The task is to pick out, from 11 sheets that contain selenium, a crystal whose electron affinity is 3.47 eV within 0.07 eV. Each candidate is calculated in turn with PBE, using GPAW. These values were computed on structures that had already been relaxed with rev-vdW-DF2. From earlier calculations, the band gap of each candidate is already known. Here they are:

```
candidate,form,band gap (eV)
Ge2SeS,4 layers,1.111
ZrSn2Se6,single layer,0.204
MoSe2,2 layers,1.181
Sb4Te3Se3,2 layers,0.369
ZrSe2,single layer,0.328
PtSnP2Se6,2 layers,0.815
WSe2,"turned 180°, Se over Se",1.506
SnSe,single layer,0.937
MnGeP2Se6,2 layers,0.576
GaSe,2 layers,1.480
B2SeC,3 layers,0.225
```

In earlier results for sheets that contain selenium, the ones with a larger band gap were mostly the ones whose electron affinity was smaller, and that guided the order of the search.

The first calculation, for ZrSn2Se6, gave 5.50 eV. Too high, so the search moved to a larger band gap. The next candidate, WSe2 with 1.506 eV, gave 3.50 eV. Since that is close enough to 3.47 eV, this crystal is the one the search was meant to find, and the search ends after two runs.